Which pressure brings the change in volume per atom of LiBSe2 (Cm) to -15.76 %, within 1.00 %, can be answered with PBEsol calculations in GPAW, and that is what was done here. Runs are only possible at 5, 10, 15 and 20 GPa, so the answer has to come from one of those settings.

Starting at 15 GPa, the calculation yields -24.82 %. The result lies below the target, and a second run at 10 GPa is needed to see which way the value moves. It comes out at -20.09 %.

A linear estimate from the last two results points to roughly 5.4 GPa. Running at 5 GPa, the nearest setting to that, gives -13.32 %. Since 5 GPa and 10 GPa are neighbours and their results fall on either side of -15.76 %, there is no setting left between them to try. Neither is within the tolerance, so the best we can report is 5 GPa with -13.32 %, along with a linear estimate of about 6.8 GPa for where the target would be reached.

All of the runs mentioned so far are collected below, in the order in which they were made.

```
pressure (GPa),change in volume (%)
15,-24.82
10,-20.09
5,-13.32
```